# Screening crystals that contain gallium by band gap

Among 11 crystals that contain gallium, I search for a band gap of 0.848 eV within 0.100 eV, using HSEsol in VASP for one candidate after another. The geometries used here had been relaxed with PBEsol in advance. The mean atomic mass of each candidate is already known and is listed below.

```
candidate      structure  mean atomic mass (u)
LuGa2InO6          P-3m1                 52.52
ScGaInN3              Pm                 45.25
GaInN2              P3m1                 53.14
GaAl3As4             R3m                 56.29
Ga3SbN2            I-4m2                 59.82
Ga5BAs6             P3m1                 67.41
Zn2GaIn3O8          R-3m                 48.07
Ga6In6Sb2AsP9         Pm                 71.02
ScAl2Ga3N6          P31m                 32.68
GaIn3N4            P-4m2                 58.78
ZnGa2Se4            Aem2                 74.39
```

Earlier results for crystals that contain gallium show that those with a higher mean atomic mass mostly have a smaller band gap. I used this to choose among the candidates.

The first candidate is GaAl3As4, with a band gap of 1.988 eV.

To bring the value down, I pick Ga5BAs6, with a higher mean atomic mass (67.41 u), and get 0.490 eV.

Drawing a straight line through the last two results, I expect the target at a mean atomic mass of about 64.75 u. Ga3SbN2, with 59.82 u, is nearest and gives 0.000 eV.

The result for Ga3SbN2 moved away from the target, against the rule of thumb, so the mean atomic mass is not all that counts. I continue the search. To bring the value up, I pick GaIn3N4, with a lower mean atomic mass (58.78 u), and get 0.858 eV.

It matches the target of 0.848 eV, so the search ends with this crystal.